The task is to find the strain along [010] under uniaxial stress that brings the transverse strain of Ge3SnO8 (Immm) to 0.37 % within 0.03 %. I use PBEsol in VASP 6.6.1 for each run. For the calculations, I am limited to -2.4, -1.2, +1.2 and +2.4 %.

My first calculation is at +1.2 %, and the result is -0.15 %.

-2.4 % is the next setting I try, because the value is too low and a crystal that is stretched in one direction usually shrinks across it. It yields 0.37 %. With this I have met the target of 0.37 % after two runs.